**Finding a crystal with a target density among crystals that contain copper**

Here the search is over 10 crystals that contain copper for a density of 4.293 g/cm³, allowing 0.200 g/cm³. The calculations are done one at a time with rev-vdW-DF2 in VASP 6.6.1. The mean atomic mass is already known for every candidate, as listed below.

| candidate | structure | mean atomic mass (u) |
|---|---|---|
| CuGeSb2Se5 | P3m1 | 86 |
| Al4CuPt | P4/mmm | 61 |
| CdCu2Ge3O6 | P4mm | 46 |
| Nb2CuRu | P4/mmm | 88 |
| CuAsH4 | Cmmm | 24 |
| CuGeSb2Te5 | P3m1 | 113 |
| ZnCu2WO4 | P4/mmm | 55 |
| CdCu2PbS4 | P4mm | 72 |
| Zn2Cu3Ge3O8 | P4mm | 42 |
| Al2CuGeS5 | P3m1 | 39 |

To choose the next candidate, it helps that for crystals that contain copper a higher mean atomic mass has mostly gone with a higher density in earlier results.

1. I started with CuGeSb2Te5, whose density comes out as 6.665 g/cm³.
2. Too high, so the next choice is CdCu2PbS4, whose mean atomic mass is lower at 72 u. The result is 5.585 g/cm³.
3. This is too high. Going to a lower mean atomic mass leads to ZnCu2WO4, at 55 u, which gives 8.816 g/cm³.
4. The rule of thumb fails for ZnCu2WO4, whose result is further off. The mean atomic mass is only part of the picture, so the search continues. Since the result is too high, I moved to a crystal with a lower mean atomic mass, namely CuAsH4 (24 u), which gives 4.398 g/cm³.

With 4.398 g/cm³, CuAsH4 is within tolerance, and the search stops after four runs.